### Search over biaxial strain in the (0001) plane for the wanted density of Pd (P6_3/mmc)

The question for Pd (P6_3/mmc) is at which biaxial strain in the (0001) plane its density reaches 11.19 g/cm³, within 0.02 g/cm³. We are answering it with PBE calculations in VASP. The available settings are 0, +1, +2 and +3 %, and nothing in between can be run.

First up is the run at +1 %, which gives 11.41 g/cm³.

Our current value is too high, and stretching a crystal usually lowers its density. That tells us which side to search, so the next setting was +3 %, giving 11.19 g/cm³.

That is within the tolerance, so the search ends here after two runs.